This section determines the pressure required for AsTe3H (R-3) to reach a density of 6.729 g/cm³ within 0.010 g/cm³. All runs were performed in GPAW 26.7.0 at the PBE+D3(BJ) level. No settings other than 0, 0.5, 1 and 2 GPa are accessible in the calculations.

Starting at 1 GPa gave 6.852 g/cm³. It is known that pressure raises the density. Because the current value is too high, 0.5 GPa was chosen next, and it yielded 6.795 g/cm³. From a straight line through the last two points, the target is expected at approximately -0.08 GPa, so the nearest available setting, 0 GPa, was used next, giving 6.736 g/cm³. The required value of 6.729 g/cm³ is reproduced within the tolerance. No further settings were tried.